## Pressure and the density of Sr2TaSnO6 (P4/mmm)

For Sr2TaSnO6 (P4/mmm), we look for the pressure at which the density equals 6.57 g/cm³ within a tolerance of 0.01 g/cm³. The answer is found by running PBE calculations in SIESTA at several settings. Calculations in this data set can be run only at 0, 1.5, 3 and 4.5 GPa, and no intermediate settings are available.

The search begins at 4.5 GPa, where the result is 6.80 g/cm³. The value so far was too high, and since pressure raises the density, the search moved to 3 GPa, which gave 6.72 g/cm³. According to a linear estimate based on the last two runs, the target is reached at about 0.2 GPa. The nearest available setting is 0 GPa, where the result is 6.57 g/cm³. The result falls within the tolerance around the target 6.57 g/cm³, which ended the search after three runs.